**Searching crystals that contain niobium for a target formation energy**

Which of 10 crystals that contain niobium has a formation energy of -2.6814 eV/atom, within 0.0900 eV/atom? To find out, we calculate the formation energy with PBE in CP2K 2026.2 for one candidate after another.

For each candidate, the mean nearest-neighbour distance from earlier calculations is as follows.

```
candidate           mean nearest-neighbour distance (Å)
Ti6TaNbSi8 (Pmm2)                                 2.601
Nb3Ge (Cu3Au type)                                2.910
Li2TaNbO6 (P4/m)                                  2.058
Li2TaNbO6 (Pmm2)                                  1.942
Nb2Mo4N3 (C2/m)                                   2.102
Ca2ScNbO6 (P4/mmm)                                2.125
TaNbBi2O8 (Pm)                                    2.058
K3Ta2NbO9 (P4/mmm)                                2.170
TaNb4N5 (R-3m)                                    2.196
NbC (NiAs type)                                   2.248
```

For crystals that contain niobium, earlier results suggest that a larger mean nearest-neighbour distance usually comes with a higher formation energy, and the search follows this.

Starting with Ca2ScNbO6, we obtain -2.9865 eV/atom.

Since the value falls short of the target, TaNb4N5 was taken next because of its larger mean nearest-neighbour distance of 2.196 Å. The result is -1.0344 eV/atom.

A linear estimate from the last two results points to a mean nearest-neighbour distance of about 2.136 Å. The closest candidate left is K3Ta2NbO9, at 2.170 Å. It gives -2.6477 eV/atom.

This crystal meets the target of -2.6814 eV/atom, and the search stops after three runs.